The pressure at which K2LaCuCl6 (Fm-3m) reaches a chosen band gap

At which pressure does the band gap of K2LaCuCl6 (Fm-3m) come to 2.437 eV, within 0.008 eV? This is determined here with PBEsol+D3(BJ) calculations carried out in SIESTA 5.4.2. Before these calculations, the structures were relaxed with a different method, PBEsol. Only the settings 0, 2, 4, 6 and 8 GPa are available for the runs.

At 2 GPa, the first run gives a value of 2.487 eV. The value lies above the target. Since one run alone does not indicate the direction to take, a second calculation is done at 0 GPa, which gives 2.433 eV. With this result the target of 2.437 eV is met within the tolerance, and the search ends. Between the runs, an interpolation places the exact value of 2.437 eV at about 0.15 GPa.